## Crystals of space group Ia-3: search for a crystal with the required density

Among 10 crystals of space group Ia-3, a crystal with a density of 5.282 g/cm³ (tolerance 0.200 g/cm³) was sought. Each candidate was calculated in turn with PBE in VASP 6.6.1. Known values of the mean atomic mass for the candidates are tabulated below.

```
candidate	mean atomic mass (u)
Ge	72.63
In2O3	55.53
Pd	106.42
Na	22.99
Ga	69.72
Cd	112.41
Ag	107.87
P	30.97
Bi	208.98
Br	79.90
```

Among crystals of space group Ia-3, earlier data showed mean atomic mass and density mostly rising together: a higher mean atomic mass usually meant a higher density. Candidates were picked accordingly. Run one was done for Cd and gave 5.802 g/cm³. With the result too high, the search moved to a lower mean atomic mass: Pd (106.42 u), which gave 8.641 g/cm³. Against expectation from the mean atomic mass, the result for Pd moved away from the target. The search was continued. Since the value exceeded the target, P was chosen for its lower mean atomic mass of 30.97 u. The result was 2.774 g/cm³. A linear estimate from the last two results placed the target near a mean atomic mass of 63.22 u. The closest remaining candidate, Ga at 69.72 u, returned 5.164 g/cm³. The result met the target of 5.282 g/cm³ within the tolerance, so this was the crystal being sought.